Which of 8 crystals that contain phosphorus has a minimum direct gap of 2.1 eV, within 0.1 eV? The minimum direct gap is calculated with G0W0@r2SCAN in VASP 6.6.1, one candidate at a time. All calculations used structures relaxed beforehand with HSE06. Already available is the mean atomic mass of every candidate, as shown below.

```json
[
  {"candidate": "AlInP2 (I-42d)", "mean atomic mass (u)": 50.9},
  {"candidate": "GaBAsP (R3m)", "mean atomic mass (u)": 46.6},
  {"candidate": "AlGa2As2P (Imm2)", "mean atomic mass (u)": 57.9},
  {"candidate": "Zn3P2 (P4_2/nmc)", "mean atomic mass (u)": 51.6},
  {"candidate": "Ca2PN3 (Cmce)", "mean atomic mass (u)": 25.5},
  {"candidate": "KMg4As2P (P4/mmm)", "mean atomic mass (u)": 39.6},
  {"candidate": "GaAlP2 (P3m1)", "mean atomic mass (u)": 39.7},
  {"candidate": "Cu3P (ReO3 type)", "mean atomic mass (u)": 55.4}
]
```

For crystals that contain phosphorus, earlier results indicate that the minimum direct gap is mostly smaller where the mean atomic mass is higher. The choice of candidates follows this trend.

For GaAlP2, the first candidate, the minimum direct gap comes out at 2.6 eV.

Since the value is above the target, the next candidate has a higher mean atomic mass: GaBAsP at 46.6 u, giving 2.1 eV.

This crystal fits the requirement within the tolerance, which completes the search after two runs.